**Search among crystals that contain aluminium for a specified minimum optical phonon frequency**

Among 12 crystals that contain aluminium, the one with a minimum optical phonon frequency of 59.58 cm⁻¹, within 4.00 cm⁻¹, was sought. The minimum optical phonon frequency was calculated for one candidate at a time with PET-OMAD-S in UPET 0.3.1. The bulk modulus of each candidate, as known from earlier calculations, is listed in the following table.

| candidate | bulk modulus (GPa) |
|---|---|
| Ta3AlC (Pm-3m) | 211.3 |
| Al2InBSb4 (Pmm2) | 54.9 |
| Hf3TiAlSi3 (Pm) | 135.3 |
| ScAlAu2 (Heusler) | 118.4 |
| TaAl2 (P6/mmm) | 138.1 |
| Al2Ru (Fddd) | 165.3 |
| Al3Sb2P (P3m1) | 59.0 |
| AlGa2As2P (I-4m2) | 69.2 |
| Ta2Al3C4 (P6_3/mmc) | 213.9 |
| Al2InAsN2 (I-4m2) | 117.5 |
| AlGa3PN3 (P3m1) | 143.2 |
| AlIn2BSb4 (Cm) | 51.5 |

In the search, use was made of the tendency, seen in earlier results for crystals that contain aluminium, of a higher bulk modulus to go mostly with a higher minimum optical phonon frequency.

First, Al2InBSb4 was calculated, yielding a minimum optical phonon frequency of 35.59 cm⁻¹. Too low a result led to the choice of a crystal with a higher bulk modulus, namely AlGa2As2P (69.2 GPa), which yielded 72.58 cm⁻¹. Drawing a straight line through the last two results gives a bulk modulus of about 64.2 GPa. Calculation of Al3Sb2P, the nearest remaining candidate at 59.0 GPa, yielded 43.88 cm⁻¹. The search was concluded without a match. On the basis of the results obtained and the rule by which the search was guided, the sought crystal would be expected to have a bulk modulus between 59.0 GPa and 69.2 GPa, but none of the remaining untried candidates falls in that range. The closest value found was that of AlGa2As2P, at 72.58 cm⁻¹.